We look for the biaxial strain in the (0001) plane at which the maximum atomic spin moment of VMoS4 (P-6m2) reaches 0.771 μB, within 0.006 μB, and answer this with PBEsol calculations in PySCF. Before these calculations, PBE+D3(BJ) relaxes all crystal structures. We restrict the search to 0, +0.5, +1 and +1.5 %, since the setup allows runs at these settings only.

We begin with a run at 0 %, which gives 0.661 μB. Because the first run starts at the end of the available range and falls short of the target, the search continues only on the remaining side. Setting +0.5 % follows and yields 0.704 μB. A straight line through the last two runs reaches the target at about +1.28 %. The nearest available setting is +1.5 %, and it gives 0.772 μB. The value is close enough to 0.771 μB, so no further runs follow.